# Mean nearest-neighbour distance of crystals of space group P4mm: search for a target value

This search looked among 9 crystals of space group P4mm for one with a mean nearest-neighbour distance of 2.5137 Å, within 0.0200 Å, calculating one candidate after another with PBE in Quantum ESPRESSO 7.5. The mean atomic mass of each candidate was already known and is listed below.

```
candidate,mean atomic mass (u)
KVSO2,30.82
MnCu3Sb2,81.52
MnZnNiSn,74.43
MnFePdPt,103.07
ZrTiPb2O6,64.95
Ba2TiPbO6,62.57
KSbSO2,44.98
SrCaTi2O6,31.94
Mn2Ni3Pd3N2,63.32
```

For crystals of space group P4mm, a higher mean atomic mass had mostly gone with a larger mean nearest-neighbour distance in earlier results, and this was used to decide which candidate to try. First, ZrTiPb2O6 was calculated: 2.0428 Å. Since the value fell short of the target, MnCu3Sb2, with its higher mean atomic mass of 81.52 u, was taken next, giving 2.6495 Å. Drawing a straight line through the last two results gave a mean atomic mass of about 77.81 u. MnZnNiSn, at 74.43 u, was closest among those left and gave 2.6205 Å. Search stopped after three runs. The results and the guiding rule placed the mean atomic mass of the wanted crystal between 64.95 u and 74.43 u. No candidate left untried had a mean atomic mass in that interval. Closest result: MnZnNiSn, with 2.6205 Å.